The task: find one of 15 crystals of space group P2_1/c whose formation energy is -1.07 eV/atom, within 0.10 eV/atom. We calculate candidates one by one with MACE-MPA-0 in MACE 0.3.16.

We already know the volume per atom of every candidate from earlier calculations. Here they are.

| candidate | volume per atom (Å³) |
|---|---|
| MgSc2GeO6 | 10.339 |
| TaAsO | 15.849 |
| SnPS3 | 24.678 |
| LaTaO4 | 13.955 |
| TiGeO4 | 10.179 |
| La2YScO6 | 14.508 |
| Pb2O3 | 16.398 |
| YScTi2O6 | 12.034 |
| RbPH2O4 | 14.199 |
| TiSnO4 | 10.654 |
| HfNbO4 | 12.537 |
| TiSiO4 | 9.248 |
| FeAsS | 14.398 |
| IrBi2 | 25.528 |
| La2ScGaO6 | 12.844 |

Earlier data on crystals of space group P2_1/c show a trend. Those with a larger volume per atom mostly also have a higher formation energy. We let this trend guide the search.

First we calculate YScTi2O6. We get -3.18 eV/atom. The value falls short. We choose Pb2O3, whose volume per atom of 16.398 Å³ is larger. The calculation yields -1.13 eV/atom. That matches the target of -1.07 eV/atom, and we stop here after two runs.